The target is a volume per atom of 10.189 Å³ for HfTi3N4 (C2/m), with a tolerance of 0.020 Å³. The setting to be varied is the biaxial strain in the (100) plane. All runs use PBE in Quantum ESPRESSO 7.5. Calculations are available only at the following settings: -3, -2, -1 and 0 %.

A first calculation at −2 % yields 9.931 Å³.

So far the result is too low. It is known that stretching a crystal usually gives it more volume. The search therefore moves to 0 %. The value there is 10.190 Å³. The target of 10.189 Å³ is thus met. The search required two runs.